Among 11 crystals that contain sulfur, the aim is to find a crystal with a minimum direct gap of 2.26 eV, within 0.04 eV. The calculations use r2SCAN+rVV10 in VASP 6.6.1 and treat one candidate at a time.

Values of the mean nearest-neighbour distance for all candidates come from earlier calculations and are shown here.

```
candidate  structure  mean nearest-neighbour distance (Å)
PtSn3S8         C2/m                                2.495
ScGaS3          P3m1                                2.348
ZrS2       CdI2 type                                2.566
Ge3SO6          Cmcm                                1.749
Hf5Se7S3        P3m1                                2.615
ZrS2            R-3m                                2.565
Ga2SeS           R3m                                2.396
WS2              R3m                                2.405
WMoSe2S2       P-6m2                                2.468
HgPbS2         P-4m2                                2.642
SiS2       CdI2 type                                2.304
```

Since earlier results for crystals that contain sulfur show that those with a larger mean nearest-neighbour distance mostly have a smaller minimum direct gap, the mean nearest-neighbour distance of each candidate offered a guide to where its minimum direct gap would lie. Starting with Ge3SO6, the calculation gives 3.19 eV. The result lies above the target. The next candidate therefore has a larger mean nearest-neighbour distance: SiS2, at 2.304 Å, which gives 2.32 eV. According to a straight line through the last two results, a mean nearest-neighbour distance of about 2.342 Å should meet the target. The closest of the remaining crystals is ScGaS3, with 2.348 Å, which gives 1.66 eV. For reference, the mean nearest-neighbour distance sought lies in the interval from 2.304 Å to 2.348 Å, as follows from the results so far and the rule used to choose candidates. The untried candidates all lie outside this interval. The search therefore closes without a match, and the closest computed value is 2.32 eV, for SiS2.